Using PET-OMat-S in UPET, we calculate the defect formation energy of 13 carbon vacancies one by one until a value of 1.4 eV, within 0.1 eV, is found. Values of maximum shift of a host atom for all candidates, known from earlier calculations, are collected in the table below.

| candidate | crystal structure | defect | max. shift of a host atom (Å) |
|---|---|---|---|
| Nb3C2I | P-3m1 | C vacancy, cell of 23 atoms | 0.142 |
| TiNb3Al2C2 | P3m1 | C vacancy (next to 3 Nb and 3 Ti), cell of 31 atoms | 0.065 |
| Ti2Ta2NbVC6 | Amm2 | C vacancy (site 5 of 6), cell of 23 atoms | 0.217 |
| Ca2Si3C | R32 | C vacancy, cell of 23 atoms | 0.437 |
| GeC | wurtzite | C vacancy, cell of 47 atoms | 0.070 |
| TiTaNbC3 | I4mm | C vacancy (next to 1 Nb, 4 Ta and 1 Ti), cell of 29 atoms | 0.092 |
| HfSiC2 | R3m | C vacancy (next to 3 Hf and 1 Si), cell of 27 atoms | 0.108 |
| Nb2VCN2 | I4/mmm | C vacancy, cell of 29 atoms | 0.102 |
| BC2N | Pmm2 | C vacancy (next to 2 B and 2 C), cell of 31 atoms | 0.114 |
| TiTa2Nb2C5 | Cm | C vacancy (site 1 of 5), cell of 29 atoms | 0.132 |
| Zr5Al2C3 | R-3m | C vacancy (site 2 of 2), cell of 29 atoms | 0.070 |
| Zr2Ta5C7 | C2/m | C vacancy (site 1 of 4), cell of 27 atoms | 0.123 |
| HfTaNb2C3 | R3m | C vacancy (next to 3 Hf and 3 Ta), cell of 27 atoms | 0.077 |

The choice of candidates follows a trend from earlier results for carbon vacancies: a larger maximum shift of a host atom mostly comes with a lower defect formation energy. The first candidate is the C vacancy in Ti2Ta2NbVC6, with a calculated defect formation energy of 0.4 eV. To raise the result, we select the C vacancy in Nb3C2I, with a smaller maximum shift of a host atom of 0.142 Å. Its value is 1.4 eV. This matches the target of 1.4 eV, so the search ends with this crystal.